The task is to find, among 15 crystals of three elements, one with a Young's modulus of 151.1 GPa within 8.0 GPa. Candidates are calculated one after another using MACE-MPA-0 in MACE 0.3.16.

From previous calculations we already know the volume per atom of each candidate. These values are collected in the following table.

| candidate | structure | volume per atom (Å³) |
|---|---|---|
| Hf2VRu | P4/mmm | 17.6 |
| Nb4As2O | P-6m2 | 16.4 |
| Mg3Zn2Se5 | C2/m | 20.2 |
| ZnCoTe2 | P3m1 | 26.8 |
| Fe2NiPt | Cmmm | 12.9 |
| HoOs2Ge2 | I4/mmm | 18.0 |
| Ga2FeAg | Amm2 | 15.4 |
| YCo3Ir2 | P6/mmm | 15.5 |
| Y3ScO | Pm-3m | 23.4 |
| Be3HgO4 | I-42m | 9.2 |
| Li2IBr | P4/mmm | 24.6 |
| MgHfO3 | R-3 | 11.8 |
| AlInAs2 | Amm2 | 21.1 |
| Mn2Ni3Pt3 | P4mm | 13.5 |
| FeCoNi6 | Pmm2 | 11.0 |

To guide the choice, we rely on earlier results for crystals of three elements: where the volume per atom is larger, the Young's modulus is mostly lower.

The search begins with FeCoNi6, for which the result is 249.8 GPa.

The result is above the target, so we move to a crystal with a larger volume per atom. We choose HoOs2Ge2 (18.0 Å³), which gives 152.6 GPa.

As this falls within the tolerance, the search ends with this crystal, after two runs in total.